Our target is a mean nearest-neighbour distance of 2.371 Å for Sc3GeC2 (P6_3/mmc), within 0.002 Å. We vary the biaxial strain in the (11-20) plane and calculate each setting with r2SCAN in the unnamed plane-wave code. At present the workflow accepts just the settings -2.25, -1.5, -0.75 and 0 %.

The first result is 2.390 Å, at 0 %. The result so far is too high. Since stretching a crystal usually moves its atoms apart, the search moves to −1.5 %, which gives 2.371 Å. This falls within the tolerance, which completes the search in two runs.